The task is to find the pressure at which the elastic constant C44 of TiAlCu2 (Heusler) reaches 119.0 GPa, to within 2.0 GPa. Calculations with PBEsol in VASP 6.6.1 are used to answer it. Runs are limited to 0, 4, 8 and 16 GPa, and no intermediate settings are available.

A first calculation at 16 GPa yields 142.8 GPa. Because the first setting was at the edge of the range and its value was too high, the remaining settings all lie in one direction. 8 GPa follows and returns 126.8 GPa.

The last two runs, joined by a straight line, point to about 4.1 GPa. The run at 4 GPa, the nearest available, gives 118.4 GPa. The value falls within tolerance, which concludes the search after three runs.

The table below lists each run in turn, from first to last.

| pressure (GPa) | C44 (GPa) |
|---|---|
| 16 | 142.8 |
| 8 | 126.8 |
| 4 | 118.4 |